This search goes through 16 films with (010) faces to find one whose ionisation energy is 6.84 eV, within 0.10 eV. Candidates are run one at a time with HSE06@PBE in GPAW. The relaxation of the structures was carried out with PBE, before the calculations reported here. Earlier calculations give the band gap of each candidate, listed in the table below.

| candidate | crystal structure | film | band gap (eV) |
|---|---|---|---|
| Ge2SiN4(010) | P2_1/m | 6.1 Å | 2.504 |
| Al6As5P(010) | Cm | 12.1 Å | 1.721 |
| AlGa5As6(010) | Cm | 6.1 Å | 0.937 |
| Zn3Be3Se2S4(010) | Cm | 5.6 Å | 3.337 |
| Zn3HgS4(010) | Cm | 5.9 Å | 3.089 |
| Al5GaAs4P2(010) | Cm | 12.0 Å | 1.726 |
| RbAlO2(010) | Pna2_1 | 11.9 Å | 4.383 |
| HfO2(010) | Pca2_1 | 5.0 Å | 5.193 |
| Ge2SnTe3(010) | Cm | 6.5 Å | 0.839 |
| AlB2N3(010) | Cm | 6.6 Å | 3.422 |
| Al2Ga2AsP3(010) | Cm | 5.9 Å | 1.765 |
| Si3Ge(010) | Imm2 | 19.3 Å, H-capped | 1.038 |
| ZrHf3O8(010) | Immm | 10.3 Å | 4.547 |
| BaCl2(010) | Pnma | 9.4 Å | 6.338 |
| SiGeO4(010) | P2_12_12 | 7.0 Å | 4.548 |
| AlH3(010) | Pnnm | 7.4 Å | 4.074 |

Earlier results for films with (010) faces show that those with a larger band gap mostly have a higher ionisation energy. This guides which candidate to try next.

For the first candidate, HfO2(010), the calculation gives 8.39 eV. The result is above the target. We move to a crystal with a smaller band gap, Zn3HgS4(010) at 3.089 eV, and obtain 6.82 eV. That settles it after two runs: this crystal is the one we were looking for.